# Target maximum zone-centre phonon frequency without LO shift: a search through crystals of space group R3m

Target: a maximum zone-centre phonon frequency without LO shift of 222.6 cm⁻¹, within 30.0 cm⁻¹. Candidates: 11 crystals of space group R3m. Each is calculated in turn with PBEsol in VASP 6.6.1. Known values of the bulk modulus from earlier calculations are listed for all candidates.

```
candidate	bulk modulus (GPa)
GaHgSbS	52.8
GeSn3S4	46.6
AlB4As2P3	127.9
BaSrIN	42.5
ZrSiGe4N8	228.9
Ti2NiPtGe2	163.2
ZrTiC	134.1
MgTiNi2Bi2	97.3
NaAgCl2	26.1
MgZnCd2Se4	52.9
Si4SnC5	197.8
```

Earlier results for crystals of space group R3m show a trend. Those with a higher bulk modulus mostly have a higher maximum zone-centre phonon frequency without LO shift. This guides the choice of candidates.

The search starts with MgTiNi2Bi2. The calculated maximum zone-centre phonon frequency without LO shift is 256.6 cm⁻¹. The last result is too high. A crystal with a lower bulk modulus is next. This is MgZnCd2Se4, with a bulk modulus of 52.9 GPa. It gives 301.5 cm⁻¹. Against expectation, MgZnCd2Se4 moved the result away from the target. The bulk modulus does not explain everything. Since the value is too high, NaAgCl2 follows. Its bulk modulus of 26.1 GPa is lower. The calculation gives 221.5 cm⁻¹. The tolerance is met. This crystal is the result of the search.